## Which of the crystals of three elements has the wanted band gap

Which of 13 crystals of three elements has a band gap of 5.5 eV, within 0.2 eV? We calculate the band gap one candidate at a time with HSE06 in the unnamed code. Before the calculations, the structures were relaxed with PBE. Each candidate's mean atomic mass is given here:

| candidate | structure | mean atomic mass (u) |
|---|---|---|
| Na3PO4 | I-42m | 20.5 |
| HfSnO4 | R-3m | 60.2 |
| GaIn4As5 | I-4m2 | 90.4 |
| TiMnO3 | R-3 | 30.2 |
| In2AsP | P-4m2 | 83.9 |
| CaBe3O4 | P-62c | 16.4 |
| ReTeS | F-43m | 115.3 |
| YScN2 | C2 | 40.5 |
| NaCoO2 | R-3m | 28.5 |
| ScInO3 | R32 | 41.6 |
| AlInP2 | R3m | 50.9 |
| Nb4AlN5 | C2/m | 46.9 |
| Cd2SnO4 | spinel | 58.2 |

We use a trend from earlier results for crystals of three elements: where the mean atomic mass is higher, the band gap is mostly smaller.

The first candidate is HfSnO4. Its band gap comes out as 3.4 eV. Too low. Next is NaCoO2, whose mean atomic mass is lower, at 28.5 u. The result is 4.0 eV. This is too low, so we pick a crystal with a lower mean atomic mass: CaBe3O4, at 16.4 u. It gives 5.4 eV. That matches 5.5 eV. The search ends after three runs.